The goal is to find the pressure that brings the lattice parameter a of LaLuMgO4 (I4mm) to 3.7946 Å, with a tolerance of 0.0030 Å. Each run is a PBEsol calculation in VASP. The settings you can choose from are 0, 1.5, 3, 4.5 and 6 GPa, and nothing in between can be run.

Starting at 6 GPa, we obtain 3.7572 Å. We move to 3 GPa, since the value so far is too low and pressure usually shortens the lattice parameters. This run gives 3.7814 Å. A straight line through the last two runs reaches the target at about 1.4 GPa. The nearest available setting is 1.5 GPa, which gives 3.7945 Å. This lies within the tolerance of the target, so no further runs are needed.